It is asked which of 10 crystals that contain germanium has an elastic constant C11 of 174.86 GPa, within 7.00 GPa. The elastic constant C11 is calculated with SevenNet-0 in SevenNet for one candidate at a time. The table below lists the volume per atom of the candidates, as obtained in earlier calculations.

```
candidate,structure,volume per atom (Å³)
W3MoSi7Ge,I4mm,13.891
ZrHfGe2,P4/mmm,20.453
GeO2,rutile,9.748
ZnGeAsP,R3m,22.056
Nb2GeO6,P-3m1,11.098
ZrCo6Si3Ge3,P-6m2,12.792
Zr4ZnGeC2,P-6m2,17.101
SiGe4SnN8,R3m,10.509
LiGe2BiO6,P4/mmm,10.965
Mn6GeSnC2,P4/mmm,11.412
```

In earlier results for crystals that contain germanium, the elastic constant C11 mostly falls as the volume per atom rises, a larger volume per atom going with a lower elastic constant C11. This trend guides the selection.

A value of 257.90 GPa results for W3MoSi7Ge, the first candidate. A crystal with a larger volume per atom is needed because the last value is too high. The choice falls on ZrHfGe2 (volume per atom 20.453 Å³), which gives 146.97 GPa. To raise the result, a crystal with a smaller volume per atom is required, and Zr4ZnGeC2, with 17.101 Å³, is selected. It gives 179.16 GPa. The target of 174.86 GPa is met within the tolerance, and the search among the crystals ends here.